Using PBEsol in Quantum ESPRESSO 7.5, runs at several settings of the biaxial strain in the (001) plane are made until the band gap of Si5GeN8 (Pm) lies within 0.1 eV of 3.4 eV. The available settings are limited to -1.5, 0, +1.5 and +3 %.

At 0 %, the first run yields 4.0 eV. The value is above the target. Since a single run gives no direction, a second run follows at −1.5 %, with 4.1 eV. The wrong direction was taken. At +1.5 %, on the other side, the value is 3.7 eV. A straight line through the last two runs reaches the target at about +3.8 %. The nearest available setting is +3 %, which gives 3.5 eV. The result lies within the tolerance, so the search stops here.

Each run described above appears in the table below, in the order in which it was made.

| strain (%) | band gap (eV) |
|---|---|
| 0 | 4.0 |
| −1.5 | 4.1 |
| 1.5 | 3.7 |
| 3 | 3.5 |